# MgO (rock salt): adjusting biaxial strain in the plane normal to [110] to reach a chosen volume per atom

Task for MgO (rock salt): tune the biaxial strain in the plane normal to [110] until the volume per atom hits 9.25 Å³, within 0.05 Å³. All runs use PBEsol in the unnamed plane-wave code. We can run the calculations only at -2.34, -1.63, 0 and +1.98 %.

At -2.34 % the calculation returns 9.02 Å³. The value so far is too low. Since stretching a crystal usually gives it more volume, the next run moves to -1.63 %, which gives 9.12 Å³. We fit a straight line to the last two runs, which hits the target near -0.71 %. The run at 0 %, closest to that, gives 9.35 Å³. No setting meets the target. The neighbouring settings -1.63 % and 0 % bracket 9.25 Å³, yet both miss the tolerance. 0 % comes closest at 9.35 Å³, and linear interpolation puts the target near -0.71 %.